Determination of the pressure at which SnTe (rock salt) attains a specified Debye temperature

This entry determines, by calculations with PBEsol in VASP, the pressure that brings the Debye temperature of SnTe (rock salt) to 244.43 K within 0.90 K. Runs can be performed only at 0, 1.5, 3 and 6 GPa.

The first calculation, at 3 GPa, yields 236.49 K.

The result lies below the target. To learn which way to go, a second calculation is made at 6 GPa, giving 244.12 K.

That result lies within the tolerance, and the search is complete.